Finding a crystal with a given band gap among crystals of three elements

The task is to find which of 10 crystals of three elements has a band gap of 8.05 eV, give or take 0.20 eV. Each candidate is calculated in turn with HSE06, using Quantum ESPRESSO. The atomic positions and cell shapes come from an earlier relaxation with r2SCAN, a different method from the one used for the values themselves. The following table shows the mean atomic mass of each candidate, a property available before the search begins.

| candidate | structure | mean atomic mass (u) |
|---|---|---|
| Rb2PtI6 | Fm-3m | 125 |
| YH2Cl | P6/mmm | 32 |
| LiMnO2 | Pmmn | 23 |
| LiNbO3 | Amm2 | 30 |
| ZnMoN2 | P6_3/mmc | 47 |
| YSc2N3 | P2_1/m | 37 |
| NiSi3P4 | I-42m | 33 |
| YScO3 | P2_1/m | 36 |
| B2PN | R3m | 17 |
| Li2ClF | P4/mmm | 17 |

Previous results for crystals of three elements point to a pattern. Those with a higher mean atomic mass tend to have a smaller band gap, and this pattern steers the search. First in line is Rb2PtI6, with a result of 1.10 eV. Since the value falls short, the search moves to YSc2N3, whose mean atomic mass of 37 u is lower. It gives 0.95 eV. The result for YSc2N3 moved away from the target, against the rule of thumb, so the mean atomic mass is not all that counts. The search goes on. To bring the value up toward the target, we take Li2ClF, with a lower mean atomic mass of 17 u. Its result is 7.98 eV. This is close enough to the target of 8.05 eV, so this crystal is the one the search was looking for, found after three runs.